## A search among crystals that contain phosphorus for a prescribed effective electron mass

Among 13 crystals that contain phosphorus, we seek one with an effective electron mass of 0.334 mₑ to within 0.020 mₑ, calculating the effective electron mass with optB88-vdW in SIESTA 5.4.2 for one candidate at a time. The minimum direct gap of each candidate, known from earlier calculations, is listed below.

```
candidate    structure  minimum direct gap (eV)
AlGa2AsP2         P3m1                     1.05
NaPO3              R3m                     2.89
Sn2Pb4P2O13       Imm2                     1.17
La2CdP2Te        P-6m2                     1.45
B2PN             P-4m2                     0.74
KPH2SO3             Cm                     4.65
Ga6AsP5             Cm                     1.12
AlGaInP3          P3m1                     0.77
GaBP2            P-4m2                     0.92
Al4AsP3           Amm2                     1.59
Al4PN3              Cm                     0.48
Li3PS4           I-42m                     2.62
Al2GaInP4           Pm                     1.47
```

Among crystals that contain phosphorus, previous calculations show that a larger minimum direct gap generally accompanies a larger effective electron mass. The selection is informed by this correlation.

1. We begin with AlGa2AsP2, for which the effective electron mass is 0.086 mₑ.
2. The result is below the target, so Li3PS4, with a larger minimum direct gap of 2.62 eV, is calculated next and gives 1.026 mₑ.
3. With the value too high, a smaller minimum direct gap is sought, and Ga6AsP5 (1.12 eV) is selected. It returns 0.075 mₑ.
4. Since the result lies below the target, the next candidate should have a larger minimum direct gap. The choice is Al4AsP3 (1.59 eV), giving 0.317 mₑ.

Agreement with 0.334 mₑ is achieved within the tolerance, identifying this crystal as the one sought.